Using PBE in VASP, runs on Si2GeSnO8 (C2) are made at several values of biaxial strain in the (100) plane until the density comes to 3.139 g/cm³, within 0.010 g/cm³. No settings other than -2.4, -1.2, 0, +1.2 and +2.4 % could be computed in this series.

The first run, at 0 %, gave 3.200 g/cm³. The present result is too high, and because stretching a crystal usually lowers its density, the appropriate side of the range is clear. The next run, at +1.2 %, returned 3.141 g/cm³. The target is thus met within the tolerance, and the search concludes.